Finding the biaxial strain in the (11-20) plane that gives ZrBeSi (P6_3/mmc) a target maximum zone-centre phonon frequency without LO shift

I searched for the biaxial strain in the (11-20) plane at which the maximum zone-centre phonon frequency without LO shift of ZrBeSi (P6_3/mmc) comes to 740.88 cm⁻¹, with a tolerance of 3.00 cm⁻¹, running PET-MAD-S 1.6 in UPET. My runs are limited to -3, -2, -1 and 0 %, with nothing in between.

My first run was at 0 %, which gives 691.60 cm⁻¹.

A run at one limit of the range gave a value that is too low. The search can only move inward from there. Next comes -1 %, with a result of 707.21 cm⁻¹.

A straight line through the last two runs reaches the target at about -3.2 %. The nearest setting I can use is -3 %, which gives 741.70 cm⁻¹.

Since this is within the tolerance, I ended the search here.